# Choice of strain along [1-100] under uniaxial stress for a target uniaxial stress in Li2MnN2 (P-3m1)

Problem: at which strain along [1-100] under uniaxial stress does the uniaxial stress of Li2MnN2 (P-3m1) reach −4.67 GPa, within 0.50 GPa? Calculations with LAK in VASP 6.6.1 answer this. The set of settings for which results can be obtained is limited to -1.5, -0.75, +0.75 and +1.5 %.

At +1.5 %, the first run yields 4.47 GPa. With the value too high, the next setting is chosen on the side indicated by physics: more stretching needs more tensile stress. This gives −0.75 %, with the result −2.49 GPa. A straight line through the last two runs reaches the target at about −1.45 %. The nearest available setting is −1.5 %, which gives −5.01 GPa. The deviation from the target −4.67 GPa is within the tolerance. The search ends here.